Target: a density of 2.2 g/cm³ (tolerance 0.4 g/cm³) among 13 crystals of two elements. I run PET-MAD-S 1.6 in UPET on one candidate after another. I already have the mean atomic mass for each of them:

```
candidate             mean atomic mass (u)
Pd2Rh (C2/m)                         105.2
Au2O (Pn-3m)                         136.6
MgS (wurtzite)                        28.2
Mg2Zn (antifluorite)                  38.0
In2Se3 (P6_1)                         93.3
YSi2 (P6/mmm)                         48.4
Ag3Sn (P6_3/mmc)                     110.6
GeSe2 (P3_121)                        76.9
MoP (P6_3/mmc)                        63.5
SiSn (P6_3mc)                         73.4
WGe2 (I4/mmm)                        109.7
MgNi (CsCl type)                      41.5
SiSn3 (P-6m2)                         96.1
```

For crystals of two elements, earlier results suggest that the density is mostly higher where the mean atomic mass is higher. I pick candidates on that basis.

1. I start with MgNi: 5.1 g/cm³.
2. Too high, so next a crystal with a lower mean atomic mass: MgS, at 28.2 u. It gives 2.1 g/cm³.

That is within tolerance: MgS gives 2.1 g/cm³. Total: two runs.